## Finding the biaxial strain in the (0001) plane that gives TaNbS4 (P-6m2) a chosen density of states near the Fermi level

We look for the biaxial strain in the (0001) plane at which the density of states near the Fermi level of TaNbS4 (P-6m2) reaches 0.911 states/eV per atom within 0.004 states/eV per atom, and answer this with TPSS calculations in VASP 6.6.1. A relaxation with rVV10 provides the crystal structures used here. Calculations are possible at 0, +0.8, +1.6 and +2.4 % and at no intermediate or further settings.

The first run, at 0 %, gives 0.831 states/eV per atom. A first result below the target at the outermost setting leaves only one direction open. The search therefore turns to +0.8 % and finds 0.856 states/eV per atom. A straight line through the two latest results crosses the target near +2.56 %. We therefore calculate at +2.4 %, the nearest setting, and get 0.914 states/eV per atom. The value falls within the tolerance, and the search concludes here.